At which pressure does the lattice parameter a of Ir (fcc) reach 3.857 Å, within 0.001 Å? I answered this with PBE calculations in Quantum ESPRESSO. Runs are possible at 0, 1.5, 3 and 4.5 GPa and at no other settings.

I started at 4.5 GPa, which gives 3.855 Å. The result so far is too low. Since pressure usually shortens the lattice parameters, I moved to 1.5 GPa, which gives 3.866 Å.

Since 1.5 GPa and 4.5 GPa bracket the target, the next run is at 3 GPa, between them, giving 3.861 Å. I stopped here without a setting that works. The neighbours 3 GPa and 4.5 GPa give results on either side of 3.857 Å, and neither falls within the tolerance. 4.5 GPa comes closest with 3.855 Å. Interpolating linearly between them gives about 4.0 GPa.